## Biaxial strain in its plane needed for the target maximum atomic spin moment of VPBr (single layer)

We look for the biaxial strain in its plane at which VPBr (single layer) has a maximum atomic spin moment of 0.13 μB, within 0.01 μB. All runs use PBEsol in VASP 6.6.1. Calculations can be run at -1, 0, +1 and +2 % and at no other settings.

The first run, at 0 %, gives 0.21 μB. Too high. One point gives no direction, so the second run is at +1 %, giving 0.15 μB.

The step helped but fell short, so we go further, to +2 %, which gives 0.08 μB. No setting meets the target. +1 % and +2 % are neighbours and bracket 0.13 μB, yet both miss the tolerance. Closest: +1 %, at 0.15 μB. Linear interpolation places the target near +1.3 %.

The runs described above are collected below in the order they were carried out.

| strain (%) | max. spin moment of an atom (μB) |
|---|---|
| 0 | 0.21 |
| 1 | 0.15 |
| 2 | 0.08 |